### Memo: strain along [001] under uniaxial stress needed to reach a target volume per atom for Si11Sn (Cm)

The task is to locate the strain along [001] under uniaxial stress at which Si11Sn (Cm) reaches a volume per atom of 22.549 Å³, with a tolerance of 0.010 Å³. Calculations were done with GFN1-xTB in tblite. Runs are available only at -2.25, -1.5, -0.75 and 0 %.

A first calculation at 0 % returns 22.635 Å³.

The value so far is too high. Since stretching a crystal usually gives it more volume, the next run moves to -0.75 %, which gives 22.555 Å³. This lies within tolerance of the target of 22.549 Å³, and the search ends after two runs.